We search 14 crystals that contain gallium for a longitudinal speed of sound of 4.4 km/s, within 0.2 km/s. One candidate is calculated at a time, with MACE-MPA-0 in MACE 0.3.16. The mean atomic mass is already known for each candidate:

| candidate | structure | mean atomic mass (u) |
|---|---|---|
| NdGaGe | P-6m2 | 96 |
| LiMgGa2 | P2/m | 43 |
| Al3Ga2InSb6 | Pm | 89 |
| Al2GaN3 | Cmc2_1 | 28 |
| Al2GaInO6 | Pm | 33 |
| ScAlGaN3 | P3m1 | 31 |
| VGaC2 | R3m | 36 |
| YGa2InO6 | P-3m1 | 44 |
| GaInSbAs | R3m | 95 |
| LuAlGa2O6 | Cm | 44 |
| Ga3Au | Amm2 | 102 |
| Li4AlGa3O8 | C2 | 24 |
| AlGaInP3 | Imm2 | 51 |
| Ga2BSbAs2 | I-4m2 | 70 |

The search relies on a rule for crystals that contain gallium. From earlier results, those with a higher mean atomic mass mostly show a lower longitudinal speed of sound.

Candidate 1 is LuAlGa2O6, with a result of 6.1 km/s.

This is too high. So a crystal with a higher mean atomic mass is next: Ga2BSbAs2, with 70 u. It gives 4.3 km/s.

This is the one that was looked for. The search stops after two runs.